The aim of this numerical experiment is to find the strain along [001] under uniaxial stress at which the uniaxial stress of NbW6 (Fmmm) reaches -1.7 GPa, within 0.3 GPa, using PBE calculations in VASP. Within the present set of calculations, the setting can take only the values -1, -0.5, +0.5 and +1 %, and values in between are not accessible.

At -1 %, the starting point of the search, the result is -3.5 GPa.

As the current result is too low and more stretching needs more tensile stress, the search continues on the side this indicates, with -0.5 %. That run gives -1.7 GPa.

The result therefore agrees with the target of -1.7 GPa within the tolerance, and no further runs are needed.